## Band gap of crystals that contain aluminium: search for a target value

To find which of 12 crystals that contain aluminium has a band gap of 2.360 eV within 0.200 eV, candidates are calculated singly with rSCAN in VASP 6.6.1. Geometries were taken from a prior relaxation with PBE. The table lists the known mean atomic mass of every candidate.

```
candidate	structure	mean atomic mass (u)
NaAlO2	R-3m	20
Al2In2BN5	R3m	36
Al4NiCu2Ir	Cmmm	61
AlGa2Sb3	Imm2	89
BaAl2SnO6	P4/mmm	41
AlIn4As4P	I4mm	82
BaHfAl2O6	P4/mmm	47
CsAlH4	I-4m2	27
Al3GaB2N6	P3m1	21
Nb3Mn3Al2	R3m	62
Al3NiRu	I4mm	48
LaScAl2O6	P-3m1	33
```

The choice among crystals that contain aluminium is guided by earlier results. Within crystals that contain aluminium, a higher mean atomic mass mostly comes with a smaller band gap.

The search starts with AlGa2Sb3, which gives 0.588 eV.

The result falls short of the target. Nb3Mn3Al2, whose mean atomic mass is lower at 62 u, follows and gives 0.000 eV.

Against expectation, Nb3Mn3Al2 gives a value further from the target. The mean atomic mass is not the whole story, and further candidates follow. With the value too low, the next candidate is LaScAl2O6, with a lower mean atomic mass (33 u). It yields 4.116 eV.

A straight line through the last two points suggests a mean atomic mass of about 45 u, so BaHfAl2O6, with 47 u, is next. It gives 2.411 eV.

This crystal meets the target of 2.360 eV, so the search stops here.